## Search over shear strain between [001] and [010] for a target mean nearest-neighbour distance of NaLiAl2O4 (C2/m)

To find the shear strain between [001] and [010] giving NaLiAl2O4 (C2/m) a mean nearest-neighbour distance of 1.977 Å (tolerance 0.001 Å), a series of SevenNet-l3i5+D3(BJ) calculations was run in SevenNet 0.13.0. Settings other than 0, +1.2, +2.4 and +3.6 % cannot be run.

The first run, at 0 %, gives 1.986 Å. Starting from an end setting gave a result that is too high. The search therefore proceeds in the one direction left open, to +1.2 %, where the result is 1.982 Å.

A straight line through the last two runs reaches the target at about +2.7 %. The nearest available setting is +2.4 %, which gives 1.977 Å. The deviation from the target is within the tolerance, which ends the search.